**Finding the strain along [001] under uniaxial stress that gives Al (fcc) a chosen transverse strain**

The target is a transverse strain of 0.247 % for Al (fcc). A deviation of up to 0.060 % is acceptable. We change the strain along [001] under uniaxial stress and calculate with vdW-DF in SIESTA 5.4.2. Only the following settings can be chosen for a run: -2, -1, +1 and +2 %.

At +1 %, the first calculation yields -0.212 %.
The current value is too low. Here the physics helps, since a crystal that is stretched in one direction usually shrinks across it. The next setting is therefore -2 %. It gives 0.686 %.
Draw a straight line through the last two runs. It reaches the target at about -0.5 %. The nearest available setting is -1 %, which gives 0.237 %.
This result is within the tolerance. No more runs are needed.